Here we ask which of 11 crystals that contain strontium comes within 0.1 km/s of a transverse speed of sound of 2.6 km/s. Calculations with LDA in VASP are run for one candidate after another. For each candidate, the mean nearest-neighbour distance is already known from earlier calculations. The values are collected in the following table.

| candidate | mean nearest-neighbour distance (Å) |
|---|---|
| SrGeS3 (cubic perovskite) | 2.558 |
| SrSe (rock salt) | 3.067 |
| BaSr2Al3Si3H3 (R3) | 2.112 |
| BaSrTiSnO6 (Pmm2) | 2.100 |
| Sr2HfTiO6 (P4mm) | 2.069 |
| BaSrHf2O6 (Fm-3m) | 2.215 |
| SrCaTe2 (P4/mmm) | 3.197 |
| SrCl2 (fluorite) | 2.950 |
| Sr2ZrSnO6 (Fm-3m) | 2.194 |
| SrClF (P4/nmm) | 2.628 |
| SrTe (rock salt) | 3.270 |

Earlier results show that, for crystals that contain strontium, the transverse speed of sound is mostly lower where the mean nearest-neighbour distance is larger. This is the rule we use to pick candidates.

Starting with SrGeS3, we find a transverse speed of sound of 2.9 km/s.

The value lies above the target, so we turn to SrClF, whose mean nearest-neighbour distance of 2.628 Å is larger. It comes out at 2.7 km/s.

This crystal matches the target of 2.6 km/s, so the search ends after two runs.